Question: at which pressure does the band gap of GeBi3SbTe7 (P3m1) reach 0.29 eV, within 0.01 eV? Calculations with PBE in GPAW 26.7.0 are used to find out. Structures used here were first relaxed at the rev-vdW-DF2 level. Runs can be done only at 0, 1, 2 and 4 GPa.

Run 1, at 4 GPa, yields 0.19 eV. With the first run at the end of the range and the result too low, the search can only go one way. 1 GPa comes next and gives 0.29 eV. Close enough to 0.29 eV. Stopped after two runs.